Screening crystals of two elements for a given mean nearest-neighbour distance

Among 9 crystals of two elements, which one comes to a mean nearest-neighbour distance of 1.7381 Å, within 0.0200 Å? To find out, AM05 calculations are run in VASP 6.6.1, one crystal at a time. Each candidate's mean atomic mass is known beforehand:

```
candidate   structure  mean atomic mass (u)
Sc2Se3           Pnma                  65.4
YPb3       Cu3Au type                 177.6
ReTe2            Pa-3                 147.1
Pd2Ge        P6_3/mmc                  95.2
NbC         NiAs type                  52.5
TiCu2            Cmcm                  58.3
TiGe        NiAs type                  60.2
Zn3As2          Pn-3m                  69.2
GeO2           P6_222                  34.9
```

Earlier results for crystals of two elements show that those with a higher mean atomic mass mostly have a larger mean nearest-neighbour distance. This guides the choice of the next candidate.

We start with Sc2Se3. Its mean nearest-neighbour distance comes out as 2.7270 Å. The result is too high. We move to a crystal with a lower mean atomic mass, GeO2 (34.9 u), which gives 1.7343 Å. The result is within the tolerance. This is the crystal we were searching for.